Setting the share of P replaced by As to get the target lattice parameter c for In4SbP3 (I-42m)

My goal was a lattice parameter c of 12.2711 Å for In4SbP3 (I-42m), within 0.0100 Å, by adjusting the share of P replaced by As. I did the calculations in tblite at the GFN1-xTB level. The settings available to me are 0, 33.3, 66.7 and 100 %, and nothing in between.

I began with 100 %, which gave 12.3669 Å. The value from my first run was too high, and that run had used the last setting available in that direction. That left one side only, so I tried 66.7 % and got 12.2759 Å. Close enough to the target, so I stopped here.